This section finds the share of Ge replaced by C that gives Si3Ge5 (P3m1) a volume per atom of 11.4 Å³. The tolerance is 0.7 Å³. rev-vdW-DF2 calculations in CP2K 2026.2 are used. Runs are possible only at 0, 20, 60, 80 and 100 %.

A first calculation at 20 % yields 19.5 Å³.

This lies above the target. A second setting, 80 %, is tried to find the direction. The result is 11.2 Å³.

This lies within the tolerance. The search stops here, after two runs.

For exactly 11.4 Å³, interpolation between runs gives a setting of about 78.6 %.